For ZrHfO4 (P-4m2), I look for the biaxial strain in the (001) plane at which the density comes to 8.08 g/cm³, within 0.02 g/cm³, using r2SCAN in GPAW. I can run the calculations at -1.6, -0.8, 0, +0.8 and +1.6 % and at no other settings.

The first run, at −1.6 %, gives 8.49 g/cm³. So far the value comes out too high. I choose 0 % next because stretching a crystal usually lowers its density, and it gives 8.28 g/cm³. From the last two runs, a linear estimate gives about +1.52 %. The nearest available setting is +1.6 %, and there I get 8.07 g/cm³. The run at +1.6 % gives 8.07 g/cm³, close enough to 8.08 g/cm³. I need three runs to get there.